### Search for a prescribed bulk modulus among crystals that contain strontium

Among 11 crystals that contain strontium, we seek one with a bulk modulus of 28 GPa ± 6 GPa, computing candidates in turn with PBEsol using VASP 6.6.1.

From earlier calculations, the candidates have the following volumes per atom:

| candidate | volume per atom (Å³) |
|---|---|
| Sr2Sn (Pnma) | 36.62 |
| BaSr2Al3Ge3H3 (R3) | 19.42 |
| SrCuN (P6_3/mmc) | 14.82 |
| BaSrNF (R3m) | 20.59 |
| Sr2InPO6 (Fm-3m) | 11.40 |
| Sr3CaZn2N4 (Amm2) | 17.96 |
| SrCd (CsCl type) | 31.60 |
| Sr2HfTiO6 (Fm-3m) | 12.74 |
| Sr2ScNbO6 (Amm2) | 13.26 |
| SrAlSn (P6_3/mmc) | 27.69 |
| SrZnAsF (P4/nmm) | 18.73 |

Guided by earlier results, in which crystals that contain strontium with a larger volume per atom mostly show a lower bulk modulus, the search proceeds accordingly.

We start with Sr3CaZn2N4, whose bulk modulus comes out as 75 GPa.

To lower the result, the next candidate has a larger volume per atom: SrAlSn at 27.69 Å³, yielding 43 GPa.

A linear estimate places the target near a volume per atom of 32.25 Å³. The closest remaining candidate, SrCd at 31.60 Å³, yields 28 GPa.

The search stops here: this is the crystal sought.